Which pressure gives YScAlN3 (Imm2) a lattice parameter b of 4.53 Å, to a tolerance of 0.01 Å? Runs with PBEsol in VASP settle the question. The available runs are limited to the settings 0, 4, 8 and 12 GPa.

The initial run is made at 0 GPa and gives 4.63 Å.

The value so far is too high. Since pressure usually shortens the lattice parameters, the next setting is 4 GPa, which gives 4.59 Å.

The last step went the right way but not far enough, so the next run is at 8 GPa, further on. It gives 4.56 Å.

A linear estimate from the last two results places the target near 12.0 GPa. The closest setting that can be used is 12 GPa, which yields 4.53 Å.

This falls within the tolerance of the target, so the search ends.